Biaxial strain in the (0001) plane that gives Co2NiSiGe (P-6m2) the wanted in-plane stress

For Co2NiSiGe (P-6m2), the in-plane stress depends on the biaxial strain in the (0001) plane. This search finds the biaxial strain in the (0001) plane that gives an in-plane stress of -6.2 GPa, within 1.0 GPa. The calculations are done with PBE in VASP. Only the settings -3, -1.5, +1.5 and +3 % are available for runs.

At +1.5 %, the first run gives 5.7 GPa. The value so far is too high. Since more stretching needs more tensile stress, the next setting is taken from the side this points to. That setting is -1.5 %. It gives -6.4 GPa. This value lies within the tolerance. The search is complete after two runs.